The biaxial strain in the (001) plane at which the mean nearest-neighbour distance of Sr2Ti2Sb2OF2 (I4/mmm) equals 2.4459 Å within 0.0010 Å is sought. Calculations are carried out with SevenNet-0 in SevenNet 0.13.0. Runs are restricted to the settings -1, 0, +1 and +2 %.

The search is started at 0 %, where 2.4368 Å is found. Because stretching a crystal usually moves its atoms apart and the current value is too low, +2 % is chosen for the next run. It yields 2.4569 Å. A linear estimate places the target at about +0.9 %. Since +1 % is the nearest setting available, the next run is made there, with a result of 2.4464 Å. This is within the tolerance around the target of 2.4459 Å, and the search is ended after three runs.

A complete record of the runs is given in the following table, ordered as they were performed.

<table>
<tr><th>strain (%)</th><th>mean nearest-neighbour distance (Å)</th></tr>
<tr><td>0</td><td>2.4368</td></tr>
<tr><td>2</td><td>2.4569</td></tr>
<tr><td>1</td><td>2.4464</td></tr>
</table>